## Search over thickness of a film with (11-20) faces for the minimum direct gap of MgZn3S4 (P3m1)

Calculations with HSE06@PBE in GPAW were used to find the thickness of a film with (11-20) faces at which the minimum direct gap of MgZn3S4 (P3m1) came to 4.02 eV, to within 0.01 eV. The geometries used here came from an earlier relaxation with PBEsol. Runs were available for 3.8, 5.7, 7.7 and 9.6 Å, and only for these.

At 9.6 Å, the starting point, the result was 3.93 eV. The first run used a setting at one end of the range and gave a value that was too low. The search therefore moved to the only side left and tried 7.7 Å, which gave 4.02 eV. With this the target of 4.02 eV was met within the tolerance, and the search stopped.